Minimum direct gap across crystals that contain carbon: search for a target value

The task was to identify, among 10 crystals that contain carbon, a crystal with a minimum direct gap of 1.007 eV ± 0.200 eV. I calculated candidates one by one using PBEsol in VASP. From earlier calculations I already have the mean nearest-neighbour distance for every candidate, as shown in the following table.

```
candidate  structure  mean nearest-neighbour distance (Å)
Si5PbC6           Cm                                1.902
BaCO3           R-3c                                1.571
Si3CO8          P3m1                                1.502
SrZrCO          P3m1                                2.153
CuCNO            R3m                                1.350
NaCNO            R3m                                1.512
TaRuCN           R3m                                2.061
SiCO4             C2                                1.407
CaC2            R-3m                                1.695
Si2PbC3        I-4m2                                1.963
```

For crystals that contain carbon, earlier results show that a larger mean nearest-neighbour distance mostly goes with a smaller minimum direct gap, and I choose the next candidate on that basis. I began with TaRuCN, whose minimum direct gap I calculated as 0.442 eV. The result is below the target. Next came Si2PbC3, with a smaller mean nearest-neighbour distance of 1.963 Å, which gave 1.039 eV. With this result inside the tolerance, I have found the crystal, after two runs.